**Screening of crystals of space group R3m by mean nearest-neighbour distance**

Target for this search: a mean nearest-neighbour distance of 2.5268 Å, within 0.0300 Å, among 15 crystals of space group R3m. The candidates are calculated one by one with PBE+D3 in CP2K.

The mean atomic mass of each candidate, known beforehand, is given in the table below.

| candidate | mean atomic mass (u) |
|---|---|
| AlGa6Sb3As4 | 79.31 |
| SiGeSn2 | 84.53 |
| GaInTe2 | 109.94 |
| HgPbSe2 | 141.43 |
| AlGaSbP | 62.36 |
| AlBAs2 | 46.91 |
| CdHgTeSe | 129.89 |
| GaInSe2 | 85.62 |
| GaInO2 | 54.14 |
| Al2Ga3Sb3P2 | 69.04 |
| AlIn3SbN3 | 66.90 |
| Al2In3SbAs4 | 81.99 |
| GaInS2 | 62.17 |
| MgZnO2 | 30.42 |
| LiGaS2 | 35.20 |

For crystals of space group R3m, previous results indicate that the mean nearest-neighbour distance is mostly larger when the mean atomic mass is higher. This is used to order the candidates.

1. First, AlIn3SbN3 was calculated, giving 2.1213 Å.
2. The result falls short of the target. The next candidate is therefore GaInTe2, whose mean atomic mass is higher at 109.94 u. Its result was 2.7106 Å.
3. The straight line through the two latest results met the target at a mean atomic mass of about 96.52 u, and GaInSe2, at 85.62 u, was the nearest candidate left. It gave 2.5835 Å.
4. A linear estimate from the last two results placed the target at a mean atomic mass of about 74.77 u. The nearest candidate left was AlGa6Sb3As4 (79.31 u), which gave 2.5321 Å.

This identifies the crystal in question, and no further candidates were examined.